## Finding the shear strain between [001] and [110] that gives LiAu (CsCl type) a set mean nearest-neighbour distance

PBEsol calculations in GPAW are used to find the shear strain between [001] and [110] at which LiAu (CsCl type) has a mean nearest-neighbour distance of 2.617 Å, to within 0.003 Å. Only the settings 0, +1.5, +3 and +4.5 % are open for runs.

At +1.5 % the calculation gives 2.654 Å. The value is above the target, and the direction is not yet known. Second run at +4.5 % gives 2.617 Å. That lies close enough to the target of 2.617 Å, and the search stops here after two runs.